The formation energy of 9 crystals of space group P-6m2 is calculated one by one with r2SCAN in the unnamed code until one comes to -1.40 eV/atom within 0.06 eV/atom.

Earlier calculations give the mean nearest-neighbour distance of each candidate, listed below.

```
candidate   mean nearest-neighbour distance (Å)
In2CdSiO6                                  1.93
TiTaWC                                     2.32
HfTi3N4                                    2.15
TaNbRuC                                    2.32
PdIrRu2Si2                                 2.49
ZrWGe2                                     2.57
LaAlGa                                     2.80
Zr3HfN4                                    2.28
Hf2Ta3NbN6                                 2.21
```

Earlier results for crystals of space group P-6m2 show that those with a larger mean nearest-neighbour distance mostly have a higher formation energy. This trend guides the choice of candidates, and it applies only to crystals of space group P-6m2.

First candidate: PdIrRu2Si2, giving -0.28 eV/atom.

Too high: the search moves to a smaller mean nearest-neighbour distance, choosing HfTi3N4 (2.15 Å). The result is -1.80 eV/atom.

A linear estimate through the last two points gives a mean nearest-neighbour distance of about 2.24 Å, so Hf2Ta3NbN6, at 2.21 Å, is next. It yields -1.43 eV/atom.

Hf2Ta3NbN6 meets the target with -1.43 eV/atom, after three runs.